Out of 14 crystals that contain aluminium, which one has a mean nearest-neighbour distance of 3.13 Å, within 0.03 Å? We calculate mean nearest-neighbour distance one candidate at a time with PBEsol in VASP 6.6.1. We start from the mean atomic mass of each candidate, which is already known:

| candidate | structure | mean atomic mass (u) |
|---|---|---|
| Al4SbAsN2 | P-42m | 42 |
| Al3BAs4 | P-43m | 49 |
| Sc2AlGaSe6 | R3 | 66 |
| ScAl2BN4 | P-42m | 21 |
| TiAl2Cu | Pmn2_1 | 41 |
| Li2AlPd | F-43m | 37 |
| Al4GaTl3 | R-3m | 99 |
| Al2CuPt | P4/mmm | 78 |
| AlGaSe3 | R3c | 67 |
| HfAl | Cmcm | 103 |
| Al6CuPt | P-6m2 | 53 |
| Al2Ni2Cu3Ag | Pmm2 | 59 |
| Zn2Al2CdO6 | R3m | 36 |
| InAlN2 | R3m | 42 |

Here's a helpful pattern: among crystals that contain aluminium, the mean atomic mass and the mean nearest-neighbour distance tend to rise together. A higher mean atomic mass mostly means a larger mean nearest-neighbour distance.

The first candidate is Al6CuPt, which gives 2.49 Å. This is too low. A crystal with a higher mean atomic mass is next. This is Al4GaTl3, with a mean atomic mass of 99 u. It gives 3.11 Å. We can stop here. Al4GaTl3 has 3.11 Å, which meets the target of 3.13 Å, after two runs.